The task is to find the biaxial strain in the (0001) plane at which the strain normal to the plane of Mg2Zn2Se3S (P3m1) reaches 0.680 %, within 0.080 %. We answer this with PBEsol calculations in SIESTA 5.4.2. The workflow can run calculations only at -1, -0.5, +0.5 and +1 %.

The search begins with a run at -1 %, which gives 0.830 %.

So far the result is too high, and a crystal that is stretched in a plane usually gets thinner across it. The search therefore moves to -0.5 %, on the side that corrects this, and obtains 0.435 %. The workflow stops here and reports that no setting reaches the target. The target of 0.680 % lies between the results of the adjacent settings -1 % and -0.5 %, and neither is within the tolerance. Of the two, -1 % is closer, giving 0.830 %. A linear estimate between them suggests about -0.81 %.